### Search over pressure for a target lattice parameter a in Nb2Mo2CN3 (P3m1)

The target is a lattice parameter a of 2.915 Å ± 0.001 Å for Nb2Mo2CN3 (P3m1). The pressure is varied, and each setting is evaluated with r2SCAN in VASP. No settings other than 0, 1.5, 3, 4.5 and 6 GPa are accessible in the calculations.

Starting at 0 GPa gave 2.922 Å. Because pressure usually shortens the lattice parameters, a result that is too high indicates on which side the next setting lies. 1.5 GPa was therefore run, giving 2.917 Å. The last step went in the right direction but not far enough, so the next run was made further on, at 3 GPa. It gave 2.912 Å. Between 1.5 GPa and 3 GPa, two adjacent settings, the target of 2.915 Å is crossed, but neither result is close enough to it. The nearest value is 2.917 Å, for 1.5 GPa. By linear interpolation, the target would be reached at about 2.1 GPa.